Matching a target maximum gap near the Fermi level within point defects in crystals that contain aluminium

Problem: which of 9 point defects in crystals that contain aluminium has a maximum gap near the Fermi level of 0.46 eV, within 0.10 eV? The maximum gap near the Fermi level is calculated with PBEsol in Quantum ESPRESSO 7.5, one candidate at a time.

From earlier calculations, the candidates have the distances to the site's neighbours shown in the table.

```
candidate    crystal structure                      defect  mean distance to neighbours (Å)
Al3B4N7                    R3m                     4.76% C                            1.537
SrAlSnH                   P3m1  Si-doped, cell of 36 atoms                            2.488
Li2AlGaO4                 C2/m  Cd-doped, cell of 32 atoms                            2.167
Rb2Al2As2O7               Imm2                     7.14% N                            1.849
HfZnAl4N6                   Cm                     5.56% O                            2.139
AlInS3                P6_3/mmc                      25% Sn                            2.694
GaAl3N4                  P-43m   S-doped, cell of 32 atoms                            2.253
AlGaInAs3                 P3m1  Cd-doped, cell of 24 atoms                            2.601
InAlN2                    P3m1                     6.25% S                            2.440
```

Earlier results for point defects in crystals that contain aluminium show that those with a larger distance to the site's neighbours mostly have a smaller maximum gap near the Fermi level. This guides the choice of the next candidate. Candidate one, Cd-doped AlGaInAs3, has a maximum gap near the Fermi level of 0.26 eV. Below the target: a smaller distance to the site's neighbours is needed, and InAlN2 with 6.25% S, at 2.440 Å, gives 0.51 eV. The search therefore ends here, after two runs, with the crystal that reaches 0.46 eV.